Exercise: which of 10 crystals of space group Pmm2 that contain lead has a transverse speed of sound of 1.837 km/s, within 0.040 km/s? The transverse speed of sound is calculated with PET-MAD-S 1.6 in UPET 0.3.1, one candidate at a time.

We already know the mean nearest-neighbour distance of every candidate from earlier calculations. The values are as follows.

```
candidate   mean nearest-neighbour distance (Å)
Si4Ge6SnPb                                2.445
GeSnPb2                                   2.782
Cu6SnPb                                   2.594
GeSn2Pb                                   2.756
Si5Ge8Pb3                                 2.488
Si5Ge2Pb5                                 2.591
MgPbTeSe                                  2.795
Si3PbC4                                   1.931
Ge7Pb                                     2.503
SrZr2PbS6                                 2.559
```

To choose, we look at earlier results for crystals of space group Pmm2 that contain lead. There, a lower transverse speed of sound mostly goes with a larger mean nearest-neighbour distance.

For GeSnPb2, the first candidate, we get 1.533 km/s. The value is below the target. The next candidate should have a smaller mean nearest-neighbour distance. We take GeSn2Pb, whose mean nearest-neighbour distance is 2.756 Å. The result is 1.689 km/s. The result lies below the target. So we turn to Cu6SnPb, which has a smaller mean nearest-neighbour distance of 2.594 Å. Its value is 1.843 km/s. This crystal meets the target of 1.837 km/s. We stop after three runs.